Matching a target bulk modulus within crystals of space group Pm-3m

The question is which of 15 crystals of space group Pm-3m reaches a bulk modulus of 41 GPa within 9 GPa. Each candidate gets its own SevenNet-l3i5 calculation in SevenNet 0.13.0.

For reference, here is the volume per atom of every candidate from earlier calculations.

| candidate | volume per atom (Å³) |
|---|---|
| GaW3C | 14.45 |
| Sc3AlN4 | 10.93 |
| Sn3PbTe4 | 33.59 |
| ZnPb3S4 | 24.94 |
| Ca3BiN | 23.79 |
| Mg3ZnO4 | 9.79 |
| Mg3ZnS4 | 17.65 |
| Zr3HfN4 | 12.12 |
| Fe4N | 10.12 |
| CoNi3Cu8 | 13.61 |
| NdNi3C | 12.90 |
| Hf3NbN4 | 11.49 |
| Mg3ZnSe4 | 20.56 |
| Li12AgHg3 | 17.53 |
| LaB6 | 10.25 |

The choice is guided by earlier results for crystals of space group Pm-3m, where a larger volume per atom has mostly come with a lower bulk modulus.

I start with Mg3ZnSe4, which gives 67 GPa. Too high, so I move to a larger volume per atom and pick Ca3BiN (23.79 Å³). The result is 54 GPa. Drawing a straight line through the two most recent results, the target corresponds to a volume per atom of roughly 27.02 Å³. Of the candidates left, ZnPb3S4 (24.94 Å³) is nearest, and its result is 55 GPa. Against the rule of thumb, ZnPb3S4 takes the value further from the target. So the volume per atom is not the only factor, and the search continues. To bring the value down I go to a larger volume per atom: Sn3PbTe4 at 33.59 Å³ gives 38 GPa. The result is close enough to 41 GPa, which makes this the crystal I was after.